**Tuning the lattice parameter c of BaLa2TiO6 (R32): a search over pressure**

At which pressure does the lattice parameter c of BaLa2TiO6 (R32) come to 15.6914 Å, within 0.0500 Å? Calculations with PW91, run in SIESTA, are used to find out. Calculations are available only at 0, 2, 4 and 8 GPa.

The first run, at 0 GPa, gives 16.3007 Å.

At this stage the result is too high. It is known that pressure usually shortens the lattice parameters, so the search moved to 4 GPa, which gave 15.7049 Å.

That is close enough to the target of 15.6914 Å, and the search stops after two runs.